## Finding the biaxial strain in its plane at which Pb2SeS (single layer) reaches a target band gap

Here the task is to find which biaxial strain in its plane gives Pb2SeS (single layer) a band gap of 2.240 eV, within 0.010 eV, and GLLB-SC calculations in GPAW 26.7.0 do the work. Before any of this, the structures had been relaxed with a different method, PBEsol. Now, runs can be done at -1.5, -0.75, 0, +0.75 and +1.5 %, but not at any other setting.

We start at 0 %, which gives 2.352 eV. We're too high, and we need a second point to see the trend, so we run at +1.5 %. The result is 2.481 eV. The linear estimate from the last two runs is about -1.30 %. We take -1.5 %, as close as we can get, which gives 2.238 eV. That is within the tolerance of the target, so the search stops here.